How to pick, from crystals of two elements, a crystal with a chosen elastic constant C11

Our question: among 11 crystals of two elements, which one has an elastic constant C11 of 217.0 GPa, to within 4.0 GPa? Each candidate is calculated separately with LDA in SIESTA 5.4.2.

Earlier calculations give the mean nearest-neighbour distance for every candidate, as shown in the following table.

| candidate | mean nearest-neighbour distance (Å) |
|---|---|
| Al2Au (antifluorite) | 2.585 |
| In2Au (antifluorite) | 2.800 |
| MnZn (CsCl type) | 2.500 |
| InN (zinc blende) | 2.153 |
| GeSn (rock salt) | 2.852 |
| Si7Sn (P-43m) | 2.389 |
| BAs (P-6m2) | 1.946 |
| PtTe2 (Pa-3) | 2.720 |
| CaLi2 (cubic Laves) | 3.162 |
| CuSe (P4_2/mmc) | 2.382 |
| Li2O (antifluorite) | 1.959 |

When we look at earlier results for crystals of two elements, a larger mean nearest-neighbour distance tends to go with a lower elastic constant C11. That gives us a sensible way to choose.

1. To begin, we take PtTe2, which gives 151.5 GPa.
2. Too low. The next candidate should have a smaller mean nearest-neighbour distance, so we take Si7Sn, at 2.389 Å, and get 138.6 GPa.
3. The result for Si7Sn moved away from the target, against the rule of thumb. So the mean nearest-neighbour distance is not all that counts, and we go on with the search. To bring the value up toward the target, we try Li2O, with a smaller mean nearest-neighbour distance of 1.959 Å. The result is 215.2 GPa.

This crystal matches the target closely enough, and the search is complete.